Finding the biaxial strain in the (001) plane that gives ZrHf2TiO8 (C2/m) the wanted band gap

I want to find the biaxial strain in the (001) plane at which ZrHf2TiO8 (C2/m) has a band gap of 4.67 eV, to within 0.01 eV. The runs use G0W0@HSE06 in VASP 6.6.1. Before these calculations, all structures were relaxed with HSE06. For reference, the settings that can be run are 0, +0.5, +1 and +1.5 %. Values in between cannot be computed directly.

I start at +1.5 %, which gives 4.60 eV. Only one direction is open now. The first run used the setting at the edge of the range and fell short, so the next run uses +1 %. Its result is 4.64 eV.

Linearly, the last two runs point to about +0.62 %. The run at +0.5 %, as close as the settings allow, gives 4.67 eV. This meets the target of 4.67 eV within the tolerance, which ends the search.